To identify which of 10 crystals of space group R3m has a mean nearest-neighbour distance of 1.99 Å within 0.04 Å, we compute the mean nearest-neighbour distance of individual candidates sequentially with optB86b-vdW in VASP.

The following table gives the known mean atomic mass for all candidates.

| candidate | mean atomic mass (u) |
|---|---|
| AlInP2 | 50.9 |
| In2AsP | 83.9 |
| SnBiSbSe4 | 109.3 |
| BiSb | 165.4 |
| GaInSbAs | 95.3 |
| NiS | 45.4 |
| BaTiO3 | 46.6 |
| SnPbAs2 | 118.9 |
| NaCSN | 20.3 |
| GeSb2Te2Se2 | 104.2 |

The choice of the next candidate is informed by earlier results for crystals of space group R3m, in which the mean nearest-neighbour distance tends to be larger where the mean atomic mass is higher.

1. We begin with SnBiSbSe4, for which the mean nearest-neighbour distance comes out as 2.91 Å.
2. With the result too high, NaCSN is selected for its lower mean atomic mass (20.3 u). Its calculated value is 1.64 Å.
3. A linear estimate from the two most recent results suggests a mean atomic mass of approximately 44.8 u. The nearest remaining candidate is NiS, with 45.4 u, which yields 2.24 Å.

We report a negative outcome for this search. The available results, together with the rule used to guide it, place the mean atomic mass of the wanted crystal between 20.3 u and 45.4 u. No candidate that remains untested falls in this window. Among the crystals evaluated, NiS came closest, with 2.24 Å.